This section determines the strain along [001] under uniaxial stress at which the band gap of Si2GeO6 (C222) equals 4.627 eV to within 0.007 eV, using LDA calculations in VASP. The available runs are restricted to -1.5, 0, +1.5 and +3 %, and no intermediate settings can be computed.

The initial run is made at 0 % and yields 4.609 eV. The first result lies below the target, but the direction in which to proceed cannot be inferred from one run. At +3 %, the value is 4.491 eV. The last step went in the wrong direction, so the next run is made at -1.5 %, on the other side. It gives 4.630 eV. This value meets the target of 4.627 eV within the tolerance, and no further run is needed.